**Setting the density of Ti5CN4 (I4/m) by varying the biaxial strain in the (001) plane**

For Ti5CN4 (I4/m), we look for the biaxial strain in the (001) plane that brings the density to 5.27 g/cm³, within 0.01 g/cm³. The runs are done with CHGNet 0.3.0 in the chgnet package. Runs can only be done at -0.8, 0, +0.8 and +1.6 %. Nothing in between is available.

A first run at -0.8 % gives a value of 5.31 g/cm³. So far the result is too high. It is known that stretching a crystal usually lowers its density. This points to +0.8 % as the next setting, and it gives 5.22 g/cm³.

A straight line through the last two runs reaches the target at about -0.09 %. The nearest available setting is 0 %, which gives 5.26 g/cm³. This meets the tolerance, which ends the search after three runs.

Each run described in this section is given in the table, ordered by when it was made.

| strain (%) | density (g/cm³) |
|---|---|
| -0.8 | 5.31 |
| 0.8 | 5.22 |
| 0 | 5.26 |